Selecting from crystals of space group P-4m2 by band gap

The search covers 13 crystals of space group P-4m2 and seeks a band gap of 0.7 eV, within 0.1 eV, using PW91 in VASP for one candidate after another. The following table gives the volume per atom of each candidate from earlier calculations.

| candidate | volume per atom (Å³) |
|---|---|
| HfSnSe4 | 25.7 |
| LaTaO4 | 12.8 |
| CdHgS2 | 26.6 |
| YTaO4 | 11.7 |
| TaSi3Ge4 | 23.1 |
| SiSn2Pb | 33.8 |
| CdZnS2 | 23.0 |
| Zr3HfO8 | 11.4 |
| SiGeSn2 | 29.1 |
| HgCdTe2 | 36.6 |
| ScTaO4 | 10.8 |
| TaAlO4 | 10.1 |
| ScAlN2 | 12.6 |

In earlier results for crystals of space group P-4m2, the band gap is mostly smaller when the volume per atom is larger. The candidates are chosen with this in mind.

Starting with LaTaO4, the search obtains 2.0 eV. The result exceeds the target. The search moves to a larger volume per atom and takes CdZnS2 (23.0 Å³), which gives 1.3 eV. The last two results, joined by a straight line, point to a volume per atom of about 31.7 Å³. SiSn2Pb (33.8 Å³) lies nearest and gives 0.0 eV. A straight line through the last two results puts the target at a volume per atom of about 28.0 Å³. Among the remaining candidates, SiGeSn2 comes nearest (29.1 Å³) and gives 0.0 eV. Since the value lies below the target, the search picks HfSnSe4, whose volume per atom of 25.7 Å³ is smaller. It gives 0.0 eV. Too low. A candidate with a smaller volume per atom follows, namely TaSi3Ge4 at 23.1 Å³, and yields 0.0 eV. The search ends without a match. The results so far and the rule that guides the search place the wanted crystal at a volume per atom between 23.0 Å³ and 23.1 Å³, but no untried candidate falls in that range. The closest result belongs to CdZnS2, at 1.3 eV.